For ZrCo6Si6 (P6/mmm), the share of Co replaced by Ni giving a maximum zone-centre vibration frequency of 439.4 cm⁻¹ within 0.6 cm⁻¹ is located with MACE-MPA-0 calculations in MACE. Runs exist for 16.7, 50, 83.3 and 100 % and for no other setting.

The first run, at 16.7 %, gives 422.3 cm⁻¹. The value from the first run, made at an extreme setting, is below the target. The search therefore moves to the settings on one side, starting with 83.3 %, which gives 439.5 cm⁻¹.

The target of 439.4 cm⁻¹ is thus met within tolerance, after two runs. Interpolation between the runs places exactly 439.4 cm⁻¹ at about 82.9 %.